This section looks for a crystal among 9 crystals of four elements whose volume per atom is 35.43 Å³, within 1.00 Å³. Candidates are calculated one after another with PET-OMat-S in UPET.

The mean atomic mass is already known for every candidate and is listed below.

| candidate | mean atomic mass (u) |
|---|---|
| ZnPb2Te2S (P3m1) | 127.84 |
| Zr4Hf8AlGa3 (Fmm2) | 126.81 |
| Ga2In2Te3Se (Fmm2) | 103.86 |
| AlGaB2N4 (Pm) | 21.79 |
| TiNb3Al2Cu6 (P-3m1) | 63.49 |
| TaWMoN3 (R3) | 83.79 |
| Zn2Pb4Te5Se (Pm) | 139.71 |
| NaZr2CoF11 (C2/m) | 31.56 |
| Ga2In3Sb3As2 (Imm2) | 99.90 |

Earlier results for crystals of four elements show that those with a higher mean atomic mass mostly have a larger volume per atom. This guides the choice of candidates.

1. First in line is NaZr2CoF11, with a volume per atom of 14.75 Å³.
2. That is too low, so a crystal with a higher mean atomic mass comes next: Ga2In2Te3Se, with 103.86 u. It gives 30.38 Å³.
3. Following a straight line through the previous two results, a mean atomic mass of about 127.22 u should hit the target. The candidate nearest to that is Zr4Hf8AlGa3 (126.81 u), giving 20.88 Å³.
4. Contrary to the rule of thumb, Zr4Hf8AlGa3 took the value further from the target. Clearly mean atomic mass does not decide everything, and the search continues. Since the value is below the target, a candidate with a higher mean atomic mass is chosen: Zn2Pb4Te5Se, at 139.71 u. Its result is 34.46 Å³.

Here the search is complete. This is the crystal that matches 35.43 Å³.